Which of the 8 crystals that contain oxygen has a volume per atom of 20.4 Å³, give or take 0.1 Å³? I checked one candidate at a time with vdW-DF3-opt1 calculations in Quantum ESPRESSO 7.5. Here are the known values of the mean atomic mass for all the candidates.

| candidate | mean atomic mass (u) |
|---|---|
| BaSnO3 (R-3c) | 60.8 |
| BaSnO3 (cubic perovskite) | 60.8 |
| BaSrZr2O6 (I-42m) | 50.3 |
| ZnGaNO (Pmc2_1) | 41.3 |
| SrTiO3 (R-3c) | 36.7 |
| AlGaIn2O6 (P-6m2) | 42.2 |
| SrTl2O2 (R-3m) | 105.7 |
| Ba2TiSnO6 (Fm-3m) | 53.7 |

The guide here was a trend from earlier results for crystals that contain oxygen, in which a higher mean atomic mass mostly comes with a larger volume per atom.

I started with BaSnO3 (R-3c), which gave 14.2 Å³. To bring the value up, I chose SrTl2O2, with a higher mean atomic mass of 105.7 u, and it gave 20.4 Å³. This one fits, and the search ended after two runs.